Calculations with r2SCAN in VASP were used to find the share of Ga replaced by In at which Ga2S3 (Cc) attains a lattice parameter c of 7.2758 Å, within 0.0200 Å. No settings other than 0, 25, 50 and 75 % can be used in the calculations.

The search was begun at 0 %, where 7.0570 Å was obtained. Since the first run, at the outermost setting, gave too low a value, only one direction was left open. Accordingly, 25 % was examined next, and 7.1610 Å was obtained. A linear estimate from the last two runs places the target near 53 %. The run was made at 50 %, the closest setting available, and gave 7.2686 Å. With this, the target was reached to within the tolerance after three runs in total.